## Looking for the right density among crystals of space group P-6m2

Here we have 11 crystals of space group P-6m2, and we want the one whose density is 9.887 g/cm³, within 0.500 g/cm³. We'll compute density candidate by candidate with PET-OMAD-S in UPET.

Here's the mean atomic mass of each candidate, which we already know:

| candidate | mean atomic mass (u) |
|---|---|
| ZnCdAsCl | 72.04 |
| CdGeAs4P2 | 68.33 |
| RuRe | 143.64 |
| Cu2BiSb | 114.46 |
| Sc2TiAgN4 | 37.71 |
| Ba2Ag2SeC | 96.90 |
| CaLiY6 | 72.56 |
| GaIr2Pb | 165.34 |
| Mg2TeSe | 63.80 |
| TaCr5N6 | 43.75 |
| TaNbIr6 | 178.40 |

In crystals of space group P-6m2, the trend from earlier results is that the density is mostly higher where the mean atomic mass is higher. We'll let that guide the choice.

1. The first candidate is CdGeAs4P2, which gives 6.017 g/cm³.
2. Since the result is below the target, we pick Ba2Ag2SeC with its higher mean atomic mass of 96.90 u. That gives 6.627 g/cm³.
3. This is too low. A crystal with a higher mean atomic mass is next. This is Cu2BiSb, with a mean atomic mass of 114.46 u. It gives 9.615 g/cm³.

This crystal fits, and the search ends after three runs.